Calculations with PBE in VASP are made for one candidate at a time, to find which of 8 films with (010) faces that contain antimony has an electron affinity of 4.28 eV within 0.02 eV. The table below lists the band gap of the candidates as known from earlier calculations.

| candidate | crystal structure | film | band gap (eV) |
|---|---|---|---|
| AlIn2SbP2(010) | Imm2 | 8.6 Å | 0.62 |
| Ga2InSb3(010) | Imm2 | 13.5 Å | 0.47 |
| Sb4Te3Se3(010) | C2/m | 4.1 Å | 1.51 |
| Ge2Sb2Te5(010) | Cm | 6.1 Å | 0.74 |
| BiSb(010) | P2_1/m | 6.7 Å | 0.22 |
| MgSiSb2(010) | Pna2_1 | 9.0 Å | 0.82 |
| BiSbTe2Se(010) | Cm | 4.2 Å | 1.47 |
| Al4GaSb4As(010) | Cm | 8.7 Å | 0.84 |

For films with (010) faces that contain antimony, a larger band gap has mostly been found together with a smaller electron affinity. The next candidate is chosen on this basis.

For AlIn2SbP2(010), taken first, the electron affinity is found to be 4.00 eV. This is too low, so a crystal with a smaller band gap is taken next: BiSb(010), with 0.22 eV. It gives 4.28 eV. The crystal sought is thus found after two runs.